Goal: a volume per atom of 14.13 Å³ ± 0.03 Å³ for Ti2Pb4Sb2O13 (Imm2), by varying the biaxial strain in the (100) plane. Calculations: PET-OMat-S, UPET 0.3.1. Runs can be made at -1.5, -0.75, 0, +0.75 and +1.5 % only.

At 0 %: 14.00 Å³. The current value is too low. As stretching a crystal usually gives it more volume, +0.75 % is the setting to try next. It gives 14.15 Å³.

This lies within the tolerance. Done after two runs. Exactly 14.13 Å³ would need about +0.650 %, by interpolation between runs.